# Picking one of the crystals of space group P-3m1 that contain sulfur by its band gap

Here the question is which crystal among 8 crystals of space group P-3m1 that contain sulfur reaches a band gap of 0.60 eV, within 0.02 eV. We calculate the band gap candidate by candidate with PBE in the unnamed plane-wave code.

The following table shows the volume per atom for each candidate, as obtained in earlier calculations.

| candidate | volume per atom (Å³) |
|---|---|
| Hg2PbSe2S | 25.03 |
| Ge3TeS2 | 22.31 |
| Eu4HgSnS6 | 25.33 |
| MgCu2SiS4 | 19.40 |
| HgSnPb4S6 | 25.76 |
| Pb3TeS2 | 29.67 |
| Cd2PbSe2S | 24.57 |
| Zn2PbSe2S | 21.53 |

We can guide the search with a trend seen in earlier results for crystals of space group P-3m1 that contain sulfur: where the volume per atom is larger, the band gap is mostly larger as well. We start with Zn2PbSe2S, whose band gap comes out as 0.00 eV. Since we are below the target, the next candidate should have a larger volume per atom. We choose HgSnPb4S6, whose volume per atom is 25.76 Å³, and get 0.42 eV. The result lies below the target. Following the rule of thumb, we pick a crystal whose volume per atom is larger, namely Pb3TeS2 (29.67 Å³), and obtain 0.59 eV. That makes this crystal the one sought, and no further candidates need to be checked.